Among 12 crystals of 5 elements, one with a maximum zone-centre phonon frequency without LO shift of 299.7 cm⁻¹ within 20.0 cm⁻¹ is sought. Candidates are calculated one after another using SevenNet-0 in SevenNet 0.13.0. Values of volume per atom for the candidates, obtained in earlier calculations, are collected in the table below.

| candidate | volume per atom (Å³) |
|---|---|
| LiTaNbHO6 (R3) | 10.0 |
| BaSrHfPbO6 (Pmm2) | 15.3 |
| ZnAg2GeSe2S2 (Fmm2) | 23.9 |
| HfTiSiGeO8 (I-4m2) | 11.0 |
| Li2TaNbP2I2 (P-6m2) | 19.8 |
| LaScTiSnO6 (F-43m) | 12.9 |
| SrHfSnPbO6 (P4/mmm) | 14.1 |
| Ba3VGa3Si2O14 (P321) | 14.3 |
| NaLaTiNbO6 (F-43m) | 12.6 |
| SrLiLaZr3O9 (P3m1) | 14.8 |
| LiTaNbAgO6 (R3) | 12.0 |
| RbLaTiNbO6 (F-43m) | 13.0 |

Among crystals of 5 elements, a larger volume per atom has in earlier results mostly gone together with a lower maximum zone-centre phonon frequency without LO shift, and the selection follows this relation. The initial calculation, for NaLaTiNbO6, yields 754.9 cm⁻¹. The value lies above the target. The search therefore moves to ZnAg2GeSe2S2, with a larger volume per atom of 23.9 Å³, and obtains 309.2 cm⁻¹. This crystal is therefore the one sought, and the search ends.